# Setting the minimum direct gap of ZrSeS (P3m1) by adjustment of the number of layers

At what number of layers does the minimum direct gap of ZrSeS (P3m1) come to 1.187 eV, within a tolerance of 0.007 eV? This is settled by calculations at the LDA level in GPAW 26.7.0. The geometries used here are those obtained from an earlier relaxation with r2SCAN+D3(BJ). Calculations are, however, available only at 1, 2, 3 and 5 layers, so the answer must be drawn from these settings alone.

A first calculation at 2 layers produces 1.142 eV.

The result lies below the target, but one run cannot indicate the direction to move. A second run at 1 layer gives 1.190 eV. As this is within the tolerance of the target, the search is complete, having required two runs in all.